# Determination of the share of Se replaced by Te that yields a prescribed lattice parameter a in SnSeS (single layer)

A sequence of runs with PBE in VASP is carried out to identify the share of Se replaced by Te at which the lattice parameter a of SnSeS (single layer) equals 3.887 Å within 0.003 Å. The settings considered here are restricted to 0, 33.3, 66.7 and 100 %.

The search is begun at 100 %, where 3.894 Å is found. The first calculation used the setting at one end of the range and gave a value above the target. The search was accordingly restricted to the remaining side, where 66.7 % yielded 3.877 Å. No setting was found that meets the target. The results for 66.7 % and 100 %, which are adjacent, enclose 3.887 Å, yet both lie outside the tolerance. The nearest value, 3.894 Å, is obtained with 100 %, and a straight line between the two results reaches the target at roughly 86 %.